The task is to pick, from 8 crystals of space group I4/mmm that contain carbon, the one whose basal-plane product of resistivity and mean free path is 14.512 ×10⁻¹⁶ Ω m² within 0.300 ×10⁻¹⁶ Ω m². We work through the candidates one by one, using r2SCAN in the unnamed code. Here is the volume per atom for each candidate, as found in earlier calculations.

| candidate | volume per atom (Å³) |
|---|---|
| HfTa2C3 | 11.5 |
| ZrTa2C3 | 11.7 |
| Li2YB2C | 12.9 |
| Sc2GaC2 | 13.7 |
| Ta2NbC3 | 11.2 |
| TiTa2C3 | 10.8 |
| YC2 | 13.9 |
| ZrNb2CN2 | 11.4 |

Among crystals of space group I4/mmm that contain carbon, earlier results show that the basal-plane product of resistivity and mean free path is mostly larger when the volume per atom is larger. This guides our choice of candidate.

1. We start with TiTa2C3. The calculation gives 8.784 ×10⁻¹⁶ Ω m².
2. Too low. The next candidate should have a larger volume per atom, so we take Li2YB2C, at 12.9 Å³, and get 13.614 ×10⁻¹⁶ Ω m².
3. Since the value falls short, we look for a larger volume per atom. Sc2GaC2 has 13.7 Å³, and its result is 14.361 ×10⁻¹⁶ Ω m².

We are now close enough to the target of 14.512 ×10⁻¹⁶ Ω m², and this crystal is the one we wanted.